Selection of a crystal with a given density from crystals of space group Pm that contain oxygen

A density of 6.595 g/cm³, to within 0.100 g/cm³, is sought among 9 crystals of space group Pm that contain oxygen. One candidate at a time is calculated with SevenNet-l3i5+D3(BJ) in SevenNet. Known values of the mean atomic mass are given for all candidates in the following table.

| candidate | mean atomic mass (u) |
|---|---|
| BaPb3O4 | 102.87 |
| ZnSn5O6 | 62.91 |
| MgZn3O4 | 35.56 |
| Ta3NbO10 | 56.84 |
| Zr2SiGeO8 | 34.26 |
| Hf2SiGeO8 | 48.81 |
| La2LuAlO6 | 57.58 |
| La2LuScO6 | 59.37 |
| BaSrTe2O6 | 57.61 |

In earlier results for crystals of space group Pm that contain oxygen, the mean atomic mass and the density mostly rise together: a higher mean atomic mass is accompanied by a higher density. The choice of candidates follows this trend.

For BaPb3O4, the first candidate, a density of 8.644 g/cm³ is calculated. As the value lies above the target, La2LuScO6 is selected, having a lower mean atomic mass of 59.37 u. It gives 6.837 g/cm³. By a straight line through the last two points, the target lies near a mean atomic mass of 53.54 u. Ta3NbO10, with 56.84 u, comes closest and gives 6.685 g/cm³. The search is ended here, since this crystal is the one sought. It was found after three runs.